**Searching films that contain zinc for a given electron affinity**

Which of 13 films that contain zinc has an electron affinity of 3.86 eV, within 0.05 eV? The electron affinity is calculated for one candidate at a time, with PBEsol in VASP. The crystal structures had been relaxed with PBE before these calculations.

Earlier calculations give the band gap for every candidate, as shown in the table.

```
candidate,crystal structure,film,band gap (eV)
ZnSe(10-10),wurtzite,7.0 Å,1.8
MgZn2O3(010),–,"15 Å, Zn at the surface",1.5
ZnSO4(100),I-4,10.0 Å,4.2
ZnCdO2(11-20),R3m,6.9 Å,0.9
ZnBe3TeSe2S(010),Cm,15.2 Å,1.6
ZnBe3Te2S2(11-20),R3m,9.6 Å,1.7
Zn4CdTe5(100),I-4m2,4.4 Å,2.1
ZnCdHgTe3(010),Cm,4.6 Å,1.7
ZnCd2S3(11-20),P3m1,4.1 Å,2.3
MgZnSe2(11-20),P3m1,8.3 Å,2.3
ZnGeN2(010),Pna2_1,13.0 Å,1.5
ZnHg4Se5(11-20),R3m,8.7 Å,0.7
ScZnInO4(11-20),R3m,8.6 Å,1.7
```

Earlier results for films that contain zinc show that those with a larger band gap mostly have a smaller electron affinity. This guides the choice of candidates.

Calculating ZnCdO2(11-20) first gives an electron affinity of 4.92 eV. The result lies above the target. The next candidate therefore has a larger band gap: ZnCd2S3(11-20), at 2.3 eV, which gives 3.84 eV. This crystal is the one that was looked for, and the search ends here.